On the strain along [001] under uniaxial stress needed for a given transverse strain in ZnSe (zinc blende)

Calculations with WC in Quantum ESPRESSO 7.5 are used to find at which strain along [001] under uniaxial stress the transverse strain of ZnSe (zinc blende) comes to −0.727 %, within 0.080 %. Runs could be performed at -2, -1, +1 and +2 % and at no other settings.

The first run, at −1 %, gives 0.379 %. The value so far was too high. Since a crystal that is stretched in one direction usually shrinks across it, the next run moved to +1 %, which gave −0.392 %.

Drawing a straight line through the last two results puts the target near +1.9 %, so the next run is at +2 %, the closest setting available. It gives −0.763 %. The result falls within the tolerance, which concluded the search.